The question is which of 13 crystals of space group P4/mmm has a Young's modulus within 8 GPa of 67 GPa. Calculations with MACE-MPA-0 in MACE 0.3.16 are made for one candidate after another.

The candidates are listed below together with their mean nearest-neighbour distance. Each value is taken from earlier calculations.

```
candidate  mean nearest-neighbour distance (Å)
GaRh5P                                    2.48
ScGaN2                                    2.21
Mn6InGeC2                                 2.11
Mg2AgAu                                   2.87
Hf2NiRu                                   2.78
ZrHfCN                                    2.30
TiPbTeO2                                  2.38
LaGa5Co                                   2.68
Ti5Ru3                                    2.65
Ba2MnCrO6                                 2.11
BaCaGe2O6                                 2.08
CaTiTeO2                                  2.34
CoPdSn4                                   2.73
```

For crystals of space group P4/mmm, earlier results link mean nearest-neighbour distance and Young's modulus. Those with a larger mean nearest-neighbour distance mostly have a lower Young's modulus. This relation guides the choice. The first candidate is BaCaGe2O6. Its Young's modulus comes out as 257 GPa. Since the result lies above the target, a crystal with a larger mean nearest-neighbour distance is taken next: GaRh5P, at 2.48 Å, which gives 216 GPa. The result is above the target. The next candidate, Mg2AgAu, has a larger mean nearest-neighbour distance of 2.87 Å and gives 68 GPa. The target was 67 GPa, and this result lies within the tolerance. This crystal is therefore the one that was sought.